Calculations with PBEsol in VASP are used to find, among 12 films that contain sulfur, one with an ionisation energy of 5.694 eV within 0.060 eV. Each calculation treats a single candidate.

Earlier calculations provide the mean nearest-neighbour distance for all candidates. These values are collected below.

| candidate | crystal structure | film | mean nearest-neighbour distance (Å) |
|---|---|---|---|
| Cd2SeS(11-20) | R3m | 4.2 Å | 2.484 |
| ZnHgSeS(11-20) | P3m1 | 8.0 Å | 2.382 |
| CdBiS2Cl(001) | Pnma | 18.8 Å | 2.575 |
| MgCdS2(110) | P4/mmm | 13.3 Å | 2.606 |
| Mg2SeS(100) | Pmmn | 3.8 Å | 2.407 |
| Sb4AsPS4(010) | Cm | 5.9 Å | 2.390 |
| MgZn3CdS5(11-20) | R3m | 7.8 Å | 2.305 |
| MgZn2CdS4(11-20) | R3m | 5.9 Å | 2.314 |
| Cd5TeS4(11-20) | R3m | 6.3 Å | 2.506 |
| Hg5Te2S3(110) | – | 10 Å, Te at the surface | 2.549 |
| SrSnS3(010) | Pnma | 7.7 Å | 2.515 |
| MgPbS2(010) | Pmmn | 17.1 Å | 2.620 |

Among films that contain sulfur, a larger mean nearest-neighbour distance has mostly gone with a lower ionisation energy in earlier results, and the choice is made accordingly.

The search begins with MgCdS2(110). Its ionisation energy is 4.814 eV.

The value lies below the target. Choosing a smaller mean nearest-neighbour distance, the next candidate is Sb4AsPS4(010) at 2.390 Å, giving 5.172 eV.

The result falls short of the target. The next candidate is therefore MgZn3CdS5(11-20), whose mean nearest-neighbour distance is smaller at 2.305 Å. Its result is 6.147 eV.

A straight line through the last two results places the target at a mean nearest-neighbour distance of about 2.344 Å. Of the remaining candidates, MgZn2CdS4(11-20) comes nearest (2.314 Å), and it gives 6.039 eV.

Being above the target, the result points to a crystal with a larger mean nearest-neighbour distance. For ZnHgSeS(11-20), with 2.382 Å, the calculation gives 5.662 eV.

At 5.662 eV, the value for ZnHgSeS(11-20) lies within the tolerance, which concludes the search after five runs.